For BaSrTi2O6 (P4/mmm), the aim was to find the pressure at which the density reaches 5.74 g/cm³, to within 0.01 g/cm³. The calculations were made with rigid-ion Morse in LAMMPS. The calculations can only be carried out at 0, 1.5, 3 and 6 GPa, so the answer is limited to these settings.

The calculation at 0 GPa, the first of the series, gave 5.56 g/cm³. With the result too low, I relied on the fact that pressure raises the density. That points towards 3 GPa, which gave 5.66 g/cm³. A linear estimate based on the last two runs gives about 5.4 GPa, so I took the nearest available setting, 6 GPa. It gave 5.75 g/cm³. As this is within the tolerance, no further runs were needed. The search took three runs in total.